### Matching a target maximum zone-centre phonon frequency without LO shift within a set of crystals that contain oxygen

Our target is a maximum zone-centre phonon frequency without LO shift of 338.26 cm⁻¹, within 10.00 cm⁻¹, among 13 crystals that contain oxygen. Candidates are calculated one at a time with MACE-MPA-0+D3(BJ) in MACE 0.3.16.

The mean nearest-neighbour distance of each candidate is known from earlier calculations and is listed below.

| candidate | structure | mean nearest-neighbour distance (Å) |
|---|---|---|
| Bi2SBr2O | P-4m2 | 2.824 |
| GaBi3O6 | R3 | 2.129 |
| KLiNb2O6 | R3 | 1.997 |
| ZrSnPb2O6 | Amm2 | 2.150 |
| Sr2ZrSnO6 | I4/m | 2.180 |
| HfVO4 | P-4m2 | 1.990 |
| Mg2ZnCdO4 | R3m | 2.155 |
| Si2GeSnO8 | P3m1 | 1.673 |
| LaY2AlO6 | Cm | 2.076 |
| GaInO3 | Cm | 1.966 |
| Lu2AlGaO6 | P-6m2 | 1.959 |
| ZrTiSn2O6 | Pmm2 | 2.018 |
| SnSiO4 | I4_1md | 1.814 |

Earlier work on crystals that contain oxygen shows that their mean nearest-neighbour distance and maximum zone-centre phonon frequency without LO shift mostly move in opposite directions: a larger mean nearest-neighbour distance tends to mean a lower maximum zone-centre phonon frequency without LO shift. This informs our choice.

The search starts with GaInO3, which gives 714.06 cm⁻¹. To bring the result down, we pick a crystal with a larger mean nearest-neighbour distance, namely Bi2SBr2O (2.824 Å), and obtain 338.60 cm⁻¹. This is close enough to 338.26 cm⁻¹ to satisfy the tolerance, and we take this crystal as the result.